# Finding the strain along [0001] under uniaxial stress that gives HfTiB4 (P6/mmm) the wanted density

Our question is this: which strain along [0001] under uniaxial stress brings the density of HfTiB4 (P6/mmm) to 8.02 g/cm³, to within 0.01 g/cm³? To find out, we run calculations with WC in Quantum ESPRESSO. We can only run the calculations at the following settings: 0, +1.2, +2.4 and +3.6 %. Values in between are not available.

For a start, we try 0 %, which gives 8.22 g/cm³. So far the value is too high. Here some physics helps: stretching a crystal usually lowers its density. Following that, we try +2.4 % and get 8.09 g/cm³. A straight line through the last two runs reaches the target at about +3.7 %. The nearest setting available is +3.6 %, and it gives 8.02 g/cm³. The run at +3.6 % gives 8.02 g/cm³, which meets the target. We can stop here, after three runs.